The question is which of 12 crystals that contain niobium has a density of states near the Fermi level of 0.333 states/eV per atom, within 0.020 states/eV per atom. The density of states near the Fermi level is calculated with LDA in GPAW, one candidate at a time. Earlier calculations give the volume per atom for every candidate. They are listed here.

\begin{tabular}{lr}
\hline
candidate & volume per atom (Å³) \\
\hline
NbW (CsCl type) & 16.1 \\
K2TaNbSe6 (P4/mmm) & 25.0 \\
NbMo3 (Cmmm) & 15.5 \\
Nb2Si (antifluorite) & 17.6 \\
Nb4Al3 (P6/mmm) & 16.1 \\
TaNbW2 (Pmmm) & 16.1 \\
NbAs (rock salt) & 17.3 \\
NbRhIr2 (P4/mmm) & 14.2 \\
NbSi2 (I4/mmm) & 14.3 \\
NbTeF2 (P4/mmm) & 21.1 \\
TaNbC (P2/m) & 13.4 \\
NbWMo2 (Heusler) & 15.5 \\
\hline
\end{tabular}

Candidates are chosen with one trend in mind. In earlier results for crystals that contain niobium, those with a larger volume per atom mostly show a higher density of states near the Fermi level. The search starts with NbW. The result is 0.528 states/eV per atom. The value is too high. The next crystal, TaNbC, has a smaller volume per atom of 13.4 Å³. The result is 0.344 states/eV per atom. This crystal is the one that was searched for.